# Cs2CdSeSO6 (R3m): finding the pressure that gives a target minimum direct gap

The aim is to find the pressure at which the minimum direct gap of Cs2CdSeSO6 (R3m) reaches 4.43 eV, within 0.02 eV. Calculations with r2SCAN in VASP 6.6.1 are used to answer this. Only the settings 0, 1.5, 3 and 4.5 GPa were available for the runs.

Starting from 0 GPa, the first result is 4.05 eV. The opening run sat at one end of the available settings, and the value it produced was too low. The remaining candidates all lie on one side, so 1.5 GPa comes next. Its result is 4.18 eV. A linear estimate from the last two results places the target near 4.4 GPa, so the next run is at 4.5 GPa, the closest available setting. It yields 4.43 eV. That value is close enough to the target of 4.43 eV, and no further runs are needed.